The density of CuAs2O4 (P4_2/mbc) is to be brought to 4.511 g/cm³, with a tolerance of 0.010 g/cm³, by varying the biaxial strain in the (110) plane. All values are obtained from r2SCAN+D3(BJ) calculations in VASP. Calculations can be carried out at the following settings only: -1.5, -0.75, 0, +0.75 and +1.5 %.

A starting value of 4.562 g/cm³ is obtained at 0 %. It is known that stretching a crystal usually lowers its density. With the current value too high, the setting is therefore moved to +0.75 %, and 4.507 g/cm³ is obtained. The required value, 4.511 g/cm³, is reproduced within the tolerance, and the search is concluded.